Using VASP with PBEsol, we screen 11 crystals of four elements one by one for a minimum direct gap of 3.3 eV within 0.1 eV.

Each candidate's mean nearest-neighbour distance, taken from earlier calculations, is listed in the table.

| candidate | structure | mean nearest-neighbour distance (Å) |
|---|---|---|
| Hf2SiGeO8 | P3m1 | 1.759 |
| MgTi2P2O10 | P2_1/c | 1.627 |
| Hf2NiPtGe2 | P-4m2 | 2.546 |
| YSc2AlN4 | P2/m | 2.211 |
| AlTlHgTe4 | I-4 | 2.703 |
| Li2MoGeO6 | R-3 | 1.907 |
| BaZrAl2O6 | Imm2 | 1.992 |
| NaLiCrO4 | Cmcm | 1.795 |
| Hf2Zn2GeO8 | C2/m | 1.957 |
| ScNb2AlO8 | C222 | 1.946 |
| AlIn2Sb2P | I-4m2 | 2.628 |

Earlier results for crystals of four elements show that a larger mean nearest-neighbour distance mostly goes with a smaller minimum direct gap, which guides the choice.

We start with AlTlHgTe4, whose minimum direct gap comes out as 0.2 eV. The value is too low. Li2MoGeO6, with a smaller mean nearest-neighbour distance (1.907 Å), gives 2.6 eV. Linear estimation suggests a mean nearest-neighbour distance of about 1.675 Å. Among those left, MgTi2P2O10 (1.627 Å) is closest, with a result of 3.4 eV. The search stops here: this is the crystal sought.